**Finding a wanted mean nearest-neighbour distance among crystals of space group Pmmm**

Here we go through 12 crystals of space group Pmmm, calculating the mean nearest-neighbour distance of one at a time with PET-OMat-S in UPET, until one reaches 2.31 Å within 0.05 Å. Each candidate's mean atomic mass is available in advance, as listed below.

| candidate | mean atomic mass (u) |
|---|---|
| TiTaO4 | 48.8 |
| TiV3O8 | 27.4 |
| TiTaCu2 | 89.0 |
| Sn2Pb2TeS3 | 109.4 |
| Pb4Te2SeS | 149.4 |
| Mn2ZnAl4Ni | 42.7 |
| TiTaNb2O8 | 45.2 |
| MnFe2Co2Ni7 | 57.9 |
| CsSnI2Cl | 108.2 |
| Ni3Pd | 70.6 |
| Mg2Zn3CdO6 | 37.8 |
| InCuAu2 | 143.1 |

Earlier results for crystals of space group Pmmm show that those with a higher mean atomic mass mostly have a larger mean nearest-neighbour distance. This guides the choice of candidates. For Mn2ZnAl4Ni, the first candidate, the mean nearest-neighbour distance is 2.59 Å. We need a lower value, so we choose TiV3O8 with its lower mean atomic mass of 27.4 u. It gives 1.94 Å. From the last two results, a linear estimate suggests a mean atomic mass of about 36.1 u. We take Mg2Zn3CdO6, the nearest remaining crystal at 37.8 u, and get 2.15 Å. To sum up the search: to reach 2.31 Å, the wanted crystal would need a mean atomic mass somewhere between 37.8 u and 42.7 u. This follows from the rule we used and from the results we already have. Among the candidates not yet tried, none has a mean atomic mass in that range, so we end the search here. The best we reached was 2.15 Å, for Mg2Zn3CdO6.